Searching crystals of space group P-6m2 for a chosen minimum direct gap

Among 10 crystals of space group P-6m2, we look for a minimum direct gap of 1.3 eV, within 0.2 eV. Calculations with r2SCAN in VASP 6.6.1 handle one candidate at a time. A separate method, PBE, was used to relax the structures first. For every candidate, the mean atomic mass is already known:

| candidate | mean atomic mass (u) |
|---|---|
| KZn4SbO3 | 52.26 |
| TiSiO4 | 23.32 |
| Y2Te2O | 89.80 |
| MgSiN2 | 20.10 |
| MgZnO2 | 30.42 |
| KZn4AsO3 | 47.06 |
| ZrSiO4 | 30.55 |
| Al3InN4 | 31.47 |
| KZn4PO3 | 42.18 |
| ScGa3N4 | 38.77 |

Past calculations on crystals of space group P-6m2 point to a trend. A higher mean atomic mass mostly comes with a smaller minimum direct gap. This guides the choice of candidates. The first calculation is for MgZnO2. It yields 2.4 eV. That is too high, so the next candidate should have a higher mean atomic mass. The choice is KZn4PO3, whose mean atomic mass is 42.18 u. It gives 0.9 eV. A linear estimate from the last two results points to a mean atomic mass near 39.04 u. The closest remaining candidate is ScGa3N4, with 38.77 u. Its result is 1.3 eV. This crystal matches 1.3 eV closely enough. The search is over.